Let's search 10 films that contain germanium for one whose minimum direct gap comes to 3.401 eV, within 0.100 eV, calculating one candidate at a time with PBEsol in VASP 6.6.1. Here is the mean nearest-neighbour distance for every candidate, taken from earlier calculations:

```
candidate,crystal structure,film,mean nearest-neighbour distance (Å)
GeTe(11-20),R3m,6.2 Å,2.67
Si4GeC(010),Imm2,3.6 Å,2.07
GeSn2Te2Se(11-20),P3m1,6.4 Å,2.72
Y2HfGeO7(010),Cm,4.6 Å,1.90
Li2GePbS4(100),I-42m,9.7 Å,2.36
HfGeO4(100),I-4m2,7.7 Å,1.87
TiGeO4(100),Pmn2_1,4.4 Å,1.77
GeO2(001),Pbcn,4.8 Å,1.75
Ge4SnTe4S(11-20),R3m,6.3 Å,2.63
SnGeSiC(11-20),P3m1,7.4 Å,2.05
```

Earlier results for films that contain germanium show that those with a larger mean nearest-neighbour distance mostly have a smaller minimum direct gap, so we use that to choose. The first candidate is Si4GeC(010), and it gives 0.258 eV. Below the target. Next is GeO2(001), whose mean nearest-neighbour distance is smaller at 1.75 Å, giving 3.407 eV. This is the crystal that meets 3.401 eV, and we stop.